Among 9 crystals that contain oxygen, which one has an electronic permittivity of 3.23? The tolerance is 0.07. Candidates are calculated one after another with r2SCAN in the unnamed code.

For each candidate, the band gap is already available from earlier calculations. These values are collected in the following table.

```json
[
  {"candidate": "BaSrZrTiO6", "structure": "F-43m", "band gap (eV)": 2.859},
  {"candidate": "Ba2SnO4", "structure": "I4/mmm", "band gap (eV)": 3.451},
  {"candidate": "Mg2GeSnO6", "structure": "C2/m", "band gap (eV)": 3.182},
  {"candidate": "SiGe3N4O2", "structure": "P1", "band gap (eV)": 3.906},
  {"candidate": "TiGeN2O", "structure": "Cc", "band gap (eV)": 2.968},
  {"candidate": "LuNbSiGeO8", "structure": "I-4m2", "band gap (eV)": 3.343},
  {"candidate": "Ba2PbO4", "structure": "I4/mmm", "band gap (eV)": 1.754},
  {"candidate": "Li2CO3", "structure": "C2/m", "band gap (eV)": 5.286},
  {"candidate": "MgZn4S4O", "structure": "Imm2", "band gap (eV)": 2.169}
]
```

The choice of candidates follows a trend seen in earlier results for crystals that contain oxygen. In these, a larger band gap usually comes with a lower electronic permittivity. First, MgZn4S4O is calculated. The result is 5.03. The result exceeds the target. So we choose SiGe3N4O2, whose band gap is larger at 3.906 eV. Its result is 3.65. This is too high. A crystal with a larger band gap is next: Li2CO3, with 5.286 eV. It gives 2.52. The search ends here without a match. The results so far and the search rule place the wanted crystal at a band gap between 3.906 eV and 5.286 eV. None of the untried candidates has a band gap in that range. The closest result was that of SiGe3N4O2, at 3.65.